We searched 9 crystals that contain germanium for a longitudinal speed of sound of 5.46 km/s within 0.10 km/s, running SevenNet-0 in SevenNet 0.13.0 on one candidate at a time.

The table gives the mean atomic mass of each candidate, known in advance.

\begin{tabular}{lr}
\hline
candidate & mean atomic mass (u) \\
\hline
V6GeSn (Pm-3) & 62.12 \\
Si10GeSn (Cm) & 39.35 \\
Si2GeSn3S12 (P1) & 48.31 \\
TiRuGe2O8 (Imm2) & 35.18 \\
WGe2 (I4/mmm) & 109.70 \\
SiGe2SnO8 (P2) & 35.00 \\
LiAlSiGeO6 (C2) & 23.06 \\
MgGeO3 (Cm) & 28.99 \\
TaVSi2Ge2 (C2) & 72.22 \\
\hline
\end{tabular}

Earlier results for crystals that contain germanium showed that those with a higher mean atomic mass mostly had a lower longitudinal speed of sound, and this guided the choice.

The longitudinal speed of sound of WGe2, the first candidate, was 4.39 km/s. Too low: the next choice was TaVSi2Ge2, whose mean atomic mass was lower at 72.22 u. The result was 5.43 km/s. With this result the crystal was identified, and the search was complete.